# Pt2Si (I4/mmm): adjusting biaxial strain in the (001) plane to obtain a required maximum zone-centre phonon frequency without LO shift

This brief records a search for the biaxial strain in the (001) plane that brings the maximum zone-centre phonon frequency without LO shift of Pt2Si (I4/mmm) to 336.61 cm⁻¹, to within 0.80 cm⁻¹, using PBEsol as implemented in VASP 6.6.1. Calculations are available only at the following settings: -1, -0.5, 0, +0.5 and +1 %.

Starting at 0 %, the value obtained is 344.34 cm⁻¹. A second run is needed to find the direction, the first value being too high. It is made at +1 % and gives 336.89 cm⁻¹. This lies within the tolerance, and the search ends here.